Among 8 crystals of space group P3m1 that contain sulfur, one with a Young's modulus of 55.84 GPa, within 0.60 GPa, is sought. Candidates are calculated one at a time with SevenNet-l3i5+D3(BJ) in SevenNet. The following values of formation energy for the candidates come from earlier calculations.

```
candidate     formation energy (eV/atom)
ZrHfSn2Se2S6                      -1.014
Zr2Se3S                           -1.395
Ga4TeSe2S                         -0.506
Al4Se3S                           -0.717
GaIn5Se5S                         -0.505
Ga4Se3S                           -0.596
Al4TeSeS2                         -0.650
In4Se3S                           -0.512
```

The choice rests on earlier results for crystals of space group P3m1 that contain sulfur, in which a higher formation energy mostly comes with a lower Young's modulus.

1. The first calculation, for In4Se3S, gives 32.27 GPa.
2. Too low, so the search moves to a lower formation energy. Zr2Se3S, at -1.395 eV/atom, gives 55.73 GPa.

This crystal meets the target within the tolerance, which ends the search.